At which pressure does the lattice parameter c of Ga2S3 (Imm2) reach 5.093 Å, within 0.010 Å? Calculations with WC in SIESTA answer this. Runs are possible at 0, 2, 4 and 6 GPa and at no other setting.

We start at 2 GPa. The result is 5.171 Å. It is known that pressure usually shortens the lattice parameters. Since the value so far is too high, this points the search toward 4 GPa, and that setting gives 5.090 Å. That result is close enough to 5.093 Å, and the search stops after two runs. Interpolated between the runs, the value would equal 5.093 Å at about 3.93 GPa.